We set out to find which thickness of a film with (100) faces gives SiO2 (rutile) a mean nearest-neighbour distance of 1.750 Å, within 0.002 Å, by calculating with SevenNet-l3i5 in SevenNet 0.13.0. The calculations can only be run at a fixed set of settings, however: 4.2, 6.4, 8.5 and 10.6 Å.

We begin at 6.4 Å, which yields 1.735 Å.

The result lies below the target. To learn which way to move, we need a second point, so the next run is at 4.2 Å. It comes out at 1.700 Å.

The last change made matters worse, so we switch to the other side and run at 8.5 Å. The result is 1.743 Å.

The change was in the right direction, though too small. Pushing on to 10.6 Å gives 1.749 Å.

The result is within the tolerance, so the search finishes after four runs.